Here we have 15 crystals of space group P-6, and we want the one whose maximum zone-centre phonon frequency without LO shift is 399.3 cm⁻¹, give or take 20.0 cm⁻¹. The maximum zone-centre phonon frequency without LO shift of each candidate gets calculated with MACE-MPA-0 in MACE 0.3.16, one after the other. The table gives the mean atomic mass for all the candidates, known beforehand.

```
candidate    mean atomic mass (u)
Ta2MoN3                     83.31
HfMoN2                      75.61
Pd3Ru3Si2Ge                 83.47
Pt6SiGe2                   149.31
VRuN2                       45.01
CaHgSnSe3                   99.38
Ta3Pt3SiGe2                144.60
Sr2Hg2TeC                  119.34
TaCrWN3                     76.47
Co3W3SiGe2                 100.18
Ti3Si3N8                    24.28
Pd3Ir3Si2Ge                113.86
Mn3Cu3SbP2                  59.91
Hf3Si3N8                    52.27
Zr3Si3N8                    33.57
```

So for crystals of space group P-6, earlier results say the mean atomic mass and the maximum zone-centre phonon frequency without LO shift mostly move in opposite directions. A higher mean atomic mass tends to mean a lower maximum zone-centre phonon frequency without LO shift, and we pick on that basis.

The first candidate is Zr3Si3N8, and it gives 766.7 cm⁻¹. The value is too high. A crystal with a higher mean atomic mass is taken next, Pd3Ir3Si2Ge (113.86 u), and gives 361.0 cm⁻¹. From a straight line through the last two results, we'd want a mean atomic mass around 106.28 u. That points to Co3W3SiGe2 (100.18 u), with a result of 395.6 cm⁻¹. That matches 399.3 cm⁻¹, so the search ends here after three runs.